In this exercise, the band gap of 8 crystals of space group P-6m2 is calculated candidate by candidate with HSEsol in VASP, until one is found at 0.5 eV within 0.1 eV. All structures entered the calculations in the form obtained from an earlier relaxation with PBEsol. We have at our disposal the mean atomic mass of each candidate, listed in the table below.

\begin{tabular}{lr}
\hline
candidate & mean atomic mass (u) \\
\hline
Na6BiSb & 58.59 \\
AlGaIn2O6 & 42.23 \\
Na6BiAs & 52.73 \\
La2Be3Sb4 & 87.99 \\
Na6BiP & 47.24 \\
ZnCdAsCl & 72.04 \\
MgCdAsCl & 61.77 \\
Al2CO & 20.49 \\
\hline
\end{tabular}

Among crystals of space group P-6m2, a higher mean atomic mass has mostly gone together with a smaller band gap in earlier results. We use this tendency to choose among the candidates.

For La2Be3Sb4, the first candidate, the band gap is found to be 0.0 eV. The result falls short of the target. We therefore turn to ZnCdAsCl, whose mean atomic mass is lower at 72.04 u, and obtain 0.0 eV. Too low a value calls for a lower mean atomic mass. The next candidate is MgCdAsCl, at 61.77 u, and it yields 0.5 eV. The value is within the tolerance of the target, and this crystal is the one sought.